Searching among crystals that contain aluminium for a target Debye temperature

Here the question was which of 9 crystals that contain aluminium reaches a Debye temperature of 227 K, to within 10 K. The candidates were done one after another with PET-OMAD-S in UPET. Here is the mean nearest-neighbour distance of each candidate, taken from earlier calculations:

```
candidate      structure  mean nearest-neighbour distance (Å)
Al3In3As5P            Cm                               2.4767
Sc4AlN5             R-3m                               2.1847
Li2AlPb           P4/mmm                               2.8807
Al2In4Sb2AsP3         Cm                               2.5154
Al3As2P               Cc                               2.4003
Zr3HfAlN3          P-6m2                               2.3342
AlGa2Sb3           I-4m2                               2.6500
AlGaSbP             Pmm2                               2.4597
AlInHgSe4            I-4                               2.4718
```

A helpful pattern from earlier work on crystals that contain aluminium is that those with a larger mean nearest-neighbour distance mostly have a lower Debye temperature. We can use that to decide which candidate to try.

I started with AlGa2Sb3, which gives 249 K. Too high, so the next choice is a crystal whose mean nearest-neighbour distance is larger. That is Li2AlPb, at 2.8807 Å, and it comes out at 228 K. This crystal is the answer, since its result is within the tolerance of the target.